This section records a search for the biaxial strain in the (010) plane at which the density of V2WMoS8 (Pmm2) equals 5.13 g/cm³ to within 0.01 g/cm³. All runs used PBE+D3(BJ) in GPAW. I can only run the calculation at the following settings: -0.75, 0, +0.75 and +1.5 %.

The first run, at 0 %, gives 5.24 g/cm³.

So far the value is too high. Since stretching a crystal usually lowers its density, I moved to +0.75 %, which gives 5.18 g/cm³.

Taking the last two runs and joining them by a straight line gives about +1.37 % for the target. Running +1.5 %, the closest available, gives 5.13 g/cm³.

The result meets the target of 5.13 g/cm³ within the tolerance, so the search ends after three runs.